**Biaxial strain in the (001) plane and the volume per atom of FeNi6Os (C2/m)**

Calculations with MACE-MPA-0 in MACE 0.3.16 are used to find the biaxial strain in the (001) plane at which FeNi6Os (C2/m) attains a volume per atom of 11.9 Å³, to within 0.1 Å³. Runs can be carried out at -3, -1.5, 0, +1.5 and +3 %, and at no other setting.

The search begins at 0 %, where the result is 11.6 Å³. The value obtained so far is too low. Since stretching a crystal usually gives it more volume, the next run uses +3 %, which gives 11.9 Å³. With the result inside the tolerance, the search is complete after two runs.